## Finding the thickness of a film with (110) faces that gives CsBr (CsCl type) a chosen electron affinity

At which thickness of a film with (110) faces does CsBr (CsCl type) reach an electron affinity of 1.21 eV, within 0.01 eV? We answer this with PBE calculations in VASP. Structural relaxation was done separately, with PBEsol. Only the settings 6, 9, 12 and 15 Å are available for runs.

The first run, at 15 Å, gives 1.19 eV. Since the opening run used a limiting setting and its value was too low, only one side is left to try. Running 12 Å next gives 1.21 eV. That is close enough to the target of 1.21 eV, and the search stops here.